# Selection of crystals of space group Fm-3m by formation energy

The search looked for a formation energy of -0.9137 eV/atom, within 0.1000 eV/atom, among 11 crystals of space group Fm-3m. Each candidate was calculated in turn in Quantum ESPRESSO at the PBEsol level.

Earlier calculations had given the mean nearest-neighbour distance for each candidate, listed in the table below.

| candidate | mean nearest-neighbour distance (Å) |
|---|---|
| Ba2MgWS6 | 2.58 |
| Ba2NiMoS6 | 2.52 |
| Cu3Si | 2.47 |
| TiSiPb2O6 | 2.01 |
| Na2NbVO6 | 2.04 |
| Sr2ZrSnO6 | 2.21 |
| Si3Sn | 2.84 |
| ScPb2PS6 | 2.46 |
| Sr2HfSnO6 | 2.21 |
| Rb3W | 3.74 |
| SrCaSn2O6 | 2.19 |

Earlier results for crystals of space group Fm-3m showed that those with a larger mean nearest-neighbour distance mostly had a higher formation energy, and this guided the choice of candidates.

1. The first candidate was Rb3W, whose formation energy came out as 2.0799 eV/atom.
2. Too high. The search moved to a smaller mean nearest-neighbour distance and chose Ba2MgWS6, at 2.58 Å, which gave -1.2950 eV/atom.
3. Drawing a straight line through the previous two results pointed to a mean nearest-neighbour distance of about 2.71 Å. Among those left, Si3Sn (2.84 Å) was closest. Its result was 0.4926 eV/atom.

After three runs, the search ended without a match. The results so far and the rule that guided the search placed the mean nearest-neighbour distance of the wanted crystal between 2.58 Å and 2.84 Å, but none of the untried candidates fell in that range. The closest result was that of Ba2MgWS6, at -1.2950 eV/atom.